Which of 16 crystals that contain calcium has a volume per atom of 19.3 Å³, within 0.6 Å³? To answer this, the volume per atom is calculated for one candidate at a time with revPBE in SIESTA 5.4.2.

For all candidates, the mean atomic mass is known already, as listed here.

| candidate | structure | mean atomic mass (u) |
|---|---|---|
| CaAg2O2 | C2/c | 57.6 |
| CaTi2PbO6 | P4/mmm | 43.9 |
| CaHg | CsCl type | 120.3 |
| CaTiO3 | Pnma | 27.2 |
| CaCdSeS | Pmm2 | 65.9 |
| BaCaTi2O6 | Cmcm | 36.9 |
| CaCuPt4 | Cmmm | 147.3 |
| Ca3SiO | Pm-3m | 32.9 |
| CaCrO4 | I4_1/amd | 26.0 |
| CaMg3F8 | Pm-3m | 22.1 |
| CaSnF6 | R-3 | 34.1 |
| Ca2CdGe | Fmmm | 66.3 |
| Ca2MgNi3H9 | P-3m1 | 19.3 |
| CaGa2 | P6/mmm | 59.8 |
| CaLa2SnO6 | R-3 | 53.3 |
| CaF2 | fluorite | 26.0 |

Earlier results for crystals that contain calcium show that those with a higher mean atomic mass mostly have a larger volume per atom, and this guides the choice. The search starts with CaCdSeS, whose volume per atom is found to be 31.7 Å³. Since the result exceeds the target, the next candidate is Ca2MgNi3H9, with a lower mean atomic mass of 19.3 u. Its result is 8.5 Å³. According to a linear estimate from the last two results, the target corresponds to a mean atomic mass of about 41.0 u. The nearest remaining candidate is CaTi2PbO6, at 43.9 u, which yields 12.3 Å³. A higher mean atomic mass is needed after this low result, and CaGa2, at 59.8 u, is calculated next, giving 24.2 Å³. Joining the last two results by a straight line gives a mean atomic mass of roughly 53.3 u for the target. With a mean atomic mass of 53.3 u, CaLa2SnO6 is the closest of those left, and its result is 15.5 Å³. The value is below the target. Moving to a higher mean atomic mass, the search turns to CaAg2O2 (57.6 u), which gives 19.2 Å³. This crystal is therefore the one sought, and the search ends.